## Finding the crystal among crystals of four elements with the wanted band gap

The task is to pick out, from 13 crystals of four elements, one with a band gap of 0.553 eV within 0.100 eV. The candidates are calculated singly with AM05 in SIESTA. Here is the mean nearest-neighbour distance of every candidate, as found in earlier calculations.

```
candidate           mean nearest-neighbour distance (Å)
K2PNO6 (Pm)                                       1.646
NaScBi2As2 (Pmm2)                                 2.886
Cd2GeSnO6 (R3)                                    2.004
TiTlAsSe5 (P-1)                                   2.502
AlGaCu2O4 (P-3m1)                                 1.881
TiNb2Cu6Pt (P4mm)                                 2.558
RbAu3PI (P3m1)                                    2.622
CaTi2PbO6 (P4mm)                                  2.003
BaCaSn2O6 (P4/mmm)                                2.217
TiAlBi2O6 (Amm2)                                  2.005
BaSrZr2O6 (P4/mmm)                                2.244
In4Sb2AsP (Pm)                                    2.663
RbPH2O4 (P2_1/m)                                  1.450
```

Previous calculations on crystals of four elements show a pattern: where the mean nearest-neighbour distance is larger, the band gap is mostly smaller. This steers our choice.

1. The search opens with BaSrZr2O6. Its band gap is 3.126 eV.
2. The value is too high, so we went for NaScBi2As2, which has a larger mean nearest-neighbour distance of 2.886 Å. It gives 0.000 eV.
3. A straight line through the last two results puts the target at a mean nearest-neighbour distance of about 2.772 Å. Of the candidates left, In4Sb2AsP comes closest, with 2.663 Å, and it gives 0.000 eV.
4. Since we fell short, the next candidate is TiTlAsSe5, whose mean nearest-neighbour distance is smaller at 2.502 Å. It comes out at 0.639 eV.

That matches the target of 0.553 eV, so this crystal is our answer and the search is done.